Aim: among 11 crystals that contain barium, find one with a volume per atom of 13.88 Å³, within 0.10 Å³. Candidates are calculated one by one with LDA+U in SIESTA. Each candidate's mean atomic mass is known beforehand. The values are as follows.

| candidate | structure | mean atomic mass (u) |
|---|---|---|
| Ba2TiSnO6 | P4/mmm | 54 |
| BaSrTiO4 | I4mm | 48 |
| BaAgSF | P4/nmm | 74 |
| Ba2ZrTiO6 | P4/mmm | 51 |
| Ba2TiPbO6 | Fm-3m | 63 |
| Ba2HfTiO6 | P4/mmm | 60 |
| Ba3ZrSn2O9 | Cmmm | 59 |
| Ba2TiSnO6 | Amm2 | 54 |
| Ba3Ti2SnO9 | Cmmm | 51 |
| Ba3TiO5 | I4/mcm | 60 |
| BaSrTiSnO6 | Pmmm | 49 |

For crystals that contain barium, earlier results link a higher mean atomic mass with a larger volume per atom in most cases. That trend steers the choice of candidate. BaSrTiSnO6 is calculated first and gives 12.81 Å³. That is too low, so next comes a crystal with a higher mean atomic mass: Ba2TiSnO6 (P4/mmm), at 54 u. It gives 13.16 Å³. Joining the last two points with a straight line gives a mean atomic mass near 64 u. Ba2TiPbO6, with 63 u, is nearest among the rest and gives 13.88 Å³. This is the crystal that was looked for, so the search ends here.